# A target density among crystals that contain niobium

Which of 13 crystals that contain niobium has a density of 5.88 g/cm³, within 0.20 g/cm³? Calculations with rev-vdW-DF2 in CP2K, one candidate at a time, can find out.

Already on hand for all candidates is the mean atomic mass, given below.

```
candidate,structure,mean atomic mass (u)
NbMo2,I4/mmm,95
Zr4NbN5,R-3m,53
TaNbP2,Imm2,84
NbGe,zinc blende,83
ScNb2InSe4S4,Cm,66
Nb2WMoSe8,Pmm2,91
NbW3S8,P-6m2,75
ScNbSe2S2,Pm,60
Nb2Mo2Si7Ge,P4mm,54
NbWSe4,P-6m2,99
NbReSe2S2,Cm,84
TaNbSe2S2,Cm,83
NbWS4,P-6m2,67
```

A useful pattern holds for crystals that contain niobium in earlier results: a higher mean atomic mass mostly comes with a higher density.

The first candidate is NbW3S8, and its density comes out as 6.78 g/cm³.

Too high, then. Next is ScNb2InSe4S4, whose mean atomic mass of 66 u is lower, and it yields 4.76 g/cm³.

Joining the last two results with a straight line points to a mean atomic mass of roughly 71 u. That makes NbWS4, with 67 u, the next choice. It returns 5.98 g/cm³.

Finally, NbWS4 hits the mark with 5.98 g/cm³, and no further runs are needed.